Calculations with PBE in GPAW are used to find the thickness of a film with (110) faces at which the minimum direct gap of LiH (rock salt) comes to 3.03 eV, within 0.02 eV. The available runs cover 5.7, 8.5, 11.4 and 14.2 Å and nothing in between.

The first run, at 8.5 Å, gives 3.21 eV. The result lies above the target, and one run cannot tell whether to raise or lower the setting. A second run at 14.2 Å probes this and gives 3.02 eV. This lies close enough to the target to end the search.